Which biaxial strain in the (0001) plane gives ZnO (wurtzite) the wanted volume per atom

At which biaxial strain in the (0001) plane does ZnO (wurtzite) reach a volume per atom of 11.97 Å³, to within 0.01 Å³? This is settled by Tersoff calculations run in LAMMPS. Of all possible settings, only -0.75, 0, +0.75 and +1.5 % can be used in a run.

The search starts at 0 %, which gives 11.79 Å³. Result too low at this point. It is known that stretching a crystal usually gives it more volume. Following that, +0.75 % was tried and gave 11.88 Å³. From the last two runs, a linear estimate gives roughly +1.50 %. The closest setting that can be run is +1.5 %, and it yields 11.97 Å³. Close enough to 11.97 Å³. Done after three runs.